At which thickness of a film with (11-20) faces does CoPtO2 (R-3m) have a density of states near the Fermi level of 0.592 states/eV per atom? We accept a deviation of 0.020 states/eV per atom. The calculations use PBE in CP2K 2026.2. The structures used here come from an earlier relaxation with PBEsol, which is another method. The available settings are 4.2, 5.6, 7 and 8.4 Å. No other values can be used.

The first run is at 7 Å. It gives 0.544 states/eV per atom. The result is below the target. To find the direction, we run at 5.6 Å. This gives 0.605 states/eV per atom. We are close enough to 0.592 states/eV per atom now, so we stop. In total we made two runs.